### Adjusting the shear strain between [0001] and [11-20] to obtain a target Fermi velocity for Ti (hcp)

The question addressed here was at which shear strain between [0001] and [11-20] the Fermi velocity of Ti (hcp) would equal 2.420 ×10⁵ m/s to within 0.004 ×10⁵ m/s. It was answered with LDA calculations in GPAW. The geometries used here were taken from earlier relaxations with r2SCAN. The grid of settings comprised 0, +2.25, +4.5 and +6.75 % only.

The initial setting was +2.25 %, giving 2.444 ×10⁵ m/s.

A second run was needed to determine the direction, because the value was too high. At 0 % it gave 2.422 ×10⁵ m/s. The value was within the tolerance, and the search was complete after two runs.